## Pressure needed for a chosen density in HfAl2PbO6 (P4/mmm)

Question: at which pressure does the density of HfAl2PbO6 (P4/mmm) come to 8.996 g/cm³, within 0.010 g/cm³? I answer it with PBEsol calculations in GPAW 26.7.0. My choice is limited to 0, 2, 4 and 6 GPa.

First run, at 2 GPa: 8.840 g/cm³. I need to correct a value that is too low. Given that pressure raises the density, the setting to try is 6 GPa. It yields 8.997 g/cm³. This is close enough to 8.996 g/cm³. The search ends after two runs. Interpolating between runs, I expect exactly 8.996 g/cm³ at about 5.97 GPa.